The aim here is to find the share of Hf replaced by Ti at which ZrHf3O8 (P-42m) has a formation energy of −3.178 eV/atom to within 0.020 eV/atom. We address this with PBEsol in VASP. Runs are available at 0, 33.3, 66.7 and 100 % and at no other settings.

A first run at 33.3 % returns −3.498 eV/atom.

This is too low. We needed a second point to see which direction helps and chose 66.7 %, which gives −3.363 eV/atom.

The result moved toward the target without reaching it, so the next run goes further, to 100 %. It yields −3.170 eV/atom.

This meets the target of −3.178 eV/atom within the tolerance, which concludes the search.

For exactly −3.178 eV/atom, interpolating between the runs gives a setting of about 98.6 %.